# Which strain along a shortest lattice vector under uniaxial stress gives WMo3S8 (single layer) the wanted minimum direct gap

Question: which strain along a shortest lattice vector under uniaxial stress brings the minimum direct gap of WMo3S8 (single layer) to 2.051 eV, within 0.020 eV? Method: GLLB-SC in GPAW 26.7.0. Structures were relaxed beforehand with r2SCAN. Calculations can be run at 0, +1.5, +3 and +4.5 % and at no other settings.

First run: 2.264 eV at 0 %.

The first run sat at the edge of the available settings. It came out too high. Settings on only one side are left to try. The run with +3 % gives 2.045 eV.

The search ends here, after two runs. The result is within the tolerance.

By interpolation, exactly 2.051 eV corresponds to about +2.92 %.